At which strain along [001] under uniaxial stress does the mean nearest-neighbour distance of TiVCN (P4/mmm) reach 1.97 Å, within 0.01 Å? Calculations with GFN1-xTB in tblite 0.8.0 answer this. Values are available at -2, -1, 0, +1 and +2 %. Other settings have no entries.

First run: at 0 %, 1.99 Å.

So far the result is too high. We know that stretching a crystal usually moves its atoms apart. This points to -2 %, which gives 1.95 Å.

A linear estimate from the last two runs gives about -1.0 %. We run at the nearest setting, -1 %, and get 1.97 Å.

The run at -1 % gives 1.97 Å and meets the target of 1.97 Å. It took three runs in all.